## Finding the biaxial strain in the (100) plane that gives Cd4HgSe5 (I-4m2) a wanted density

At which biaxial strain in the (100) plane does Cd4HgSe5 (I-4m2) have a density of 5.85 g/cm³, within 0.01 g/cm³? We answer this question with r2SCAN calculations in VASP. We can only run the calculations at 0, +1, +2 and +3 %.

The search starts at 0 %, where the result is 5.97 g/cm³. The current value is too high, and stretching a crystal usually lowers its density. The next setting is therefore +1 %. It returns 5.91 g/cm³.

We fit a straight line to the last two runs and find the target at roughly +2.0 %. Running at +2 %, the nearest available setting, gives 5.85 g/cm³. Since the value is within the tolerance, the search ends.

The following table summarises each run of this search in the order it takes place.

```json
[
  {"strain (%)": 0, "density (g/cm³)": 5.97},
  {"strain (%)": 1, "density (g/cm³)": 5.91},
  {"strain (%)": 2, "density (g/cm³)": 5.85}
]
```